Search over the biaxial strain in the (001) plane for CoNi2Si6 (Immm), target volume per atom 12.67 Å³, tolerance 0.02 Å³. Method PBEsol, program unnamed. Available settings for the runs: -1.5, -1, -0.5 and 0 %. No other values can be run.

The first calculation, at −1.5 %, yields 12.47 Å³. Current value: too low. Since stretching a crystal usually gives it more volume, the next setting is −1 %. Result: 12.55 Å³. Not yet far enough. Continuing in the same direction to −0.5 % gives 12.63 Å³. Still short of the target. Next run further on, at 0 %: 12.72 Å³. Search ended without a match. The results for −0.5 % and 0 %, which are neighbouring settings, lie on either side of 12.67 Å³, both outside tolerance. −0.5 % is closest at 12.63 Å³. Interpolated setting for the target: about −0.28 %.